Which of the crystals that contain yttrium has the wanted minimum direct gap

The question is which of 13 crystals that contain yttrium has a minimum direct gap of 4.52 eV, within 0.10 eV. I calculate the minimum direct gap with PBE in GPAW, one candidate at a time.

From earlier calculations, the candidates have the following values of formation energy.

| candidate | structure | formation energy (eV/atom) |
|---|---|---|
| YScAl2N4 | Pmm2 | -1.3086 |
| LaYNb2O8 | C2 | -3.1731 |
| YCrO3 | R-3c | -2.7495 |
| Y3ScO6 | R3 | -3.5330 |
| LuY2Ni3Sb3 | P3m1 | -0.8976 |
| Y2ZnSe4 | spinel | -1.5301 |
| La2YAlO6 | P3m1 | -3.0271 |
| CsYTi2O6 | P4/mmm | -2.8128 |
| YScB2O6 | R-3 | -3.0639 |
| LaY2ScO6 | R3 | -3.4847 |
| LaYBr3Cl3 | P-6 | -2.1964 |
| YHF2 | P4/mmm | -2.8390 |
| Y2MgSe4 | spinel | -1.7270 |

I let earlier results for crystals that contain yttrium guide the choice. In those, the minimum direct gap is mostly smaller where the formation energy is higher.

LaYNb2O8 goes first, at 3.80 eV.

The value is too low. Next is Y3ScO6, with a lower formation energy of -3.5330 eV/atom, and it gives 4.71 eV.

Going by a straight line through the last two results, the target lies near a formation energy of -3.4579 eV/atom. The closest remaining candidate is LaY2ScO6, at -3.4847 eV/atom, which gives 4.48 eV.

That is within the tolerance, so this is the crystal the search was for.